### Screening of crystals that contain cadmium for a given longitudinal speed of sound

This report covers a search among 13 crystals that contain cadmium for a longitudinal speed of sound of 5.7 km/s within 0.1 km/s. Each candidate is calculated separately with SevenNet-0 in SevenNet 0.13.0. The table below gives the mean atomic mass of every candidate, known in advance.

| candidate | mean atomic mass (u) |
|---|---|
| ZnCd3Te2Se2 (Cmm2) | 101.97 |
| Mg3CdO4 (Cm) | 31.17 |
| ZnCdO2 (R-3m) | 52.45 |
| ZnCdO2 (P3m1) | 52.45 |
| Ba3CdSb2O9 (P-3m1) | 60.79 |
| MgZnCd2O4 (P4/mmm) | 47.31 |
| CdSnS3 (R32) | 65.46 |
| CdFe (P6/mmm) | 84.13 |
| CdAg2GeSe2S2 (Fmm2) | 77.86 |
| AlGaCdS4 (I-4) | 48.19 |
| ZnCd2HgSe4 (P3m1) | 100.83 |
| Cd2Pb3Te2Se3 (C2/m) | 133.85 |
| Cd2SnTe2Se (Imm2) | 112.95 |

Among crystals that contain cadmium, a higher mean atomic mass has mostly gone with a lower longitudinal speed of sound in earlier results, and the search uses this to choose the next candidate. First candidate: ZnCd2HgSe4. Calculated longitudinal speed of sound: 3.3 km/s. The value falls short of the target. Next is Mg3CdO4, which has a lower mean atomic mass (31.17 u). Result: 6.3 km/s. Linear estimate from the last two points: mean atomic mass about 45.10 u. The closest remaining candidate is MgZnCd2O4, at 47.31 u, which yields 5.8 km/s. This crystal meets the target, and no further candidates need to be checked.